Determination of the biaxial strain in the (001) plane at which MgZnO2 (Pmn2_1) attains a specified density

Calculations with PET-MAD-S 1.6 in UPET 0.3.1 are used to establish the biaxial strain in the (001) plane that gives MgZnO2 (Pmn2_1) a density of 4.249 g/cm³, to within 0.004 g/cm³. Calculations are available only at the settings -0.8, 0, +0.8 and +1.6 %.

The initial run is carried out at 0 % and gives 4.279 g/cm³. Because stretching a crystal usually lowers its density, a value that is too high indicates on which side the search should continue. Accordingly, +1.6 % is tried next, and 4.226 g/cm³ is obtained.

A linear estimate from the last two results places the target near +0.91 %. The closest setting available is +0.8 %, which yields 4.250 g/cm³. The target of 4.249 g/cm³ is thus reached within the tolerance, and the search ends here.